The question was which biaxial strain in the (010) plane brings the band gap of LaSc3O6 (Imm2) to 4.212 eV, give or take 0.009 eV. I answered it with mBJ runs in VASP 6.6.1. I didn't relax the structures with the method used here. They had been relaxed with r2SCAN beforehand. Keep in mind that the settings are limited to -1, -0.5, 0, +0.5 and +1 %.

I began with a run at 0 %. It came out at 4.252 eV. That was above the target, and one run can't show the direction. A second run at +1 % gave 4.160 eV. A straight line through the two latest results hits the target near +0.43 %. The nearest setting is +0.5 %, and there the result was 4.207 eV. This lies within the tolerance of the target. The search took three runs.